The thickness of a film with (11-20) faces is sought at which GaAlN2 (P3m1) has a mean nearest-neighbour distance of 1.843 Å within 0.001 Å. Each run is an LDA calculation in CP2K. Runs can be performed at 4.8, 6.3, 7.9 and 9.5 Å and at no other setting.

The search begins at 9.5 Å, giving 1.848 Å. The first run used an extreme setting and gave a value that is too high, which leaves settings on one side only. The next is 6.3 Å, giving 1.826 Å.

The target lies between the results at 6.3 Å and 9.5 Å, so the next run is at 7.9 Å, between them. It gives 1.844 Å. The result is within the tolerance, so the search stops here, after three runs.

The table lists every run above in the order in which it was made.

```
thickness (Å)  mean nearest-neighbour distance (Å)
9.5                                          1.848
6.3                                          1.826
7.9                                          1.844
```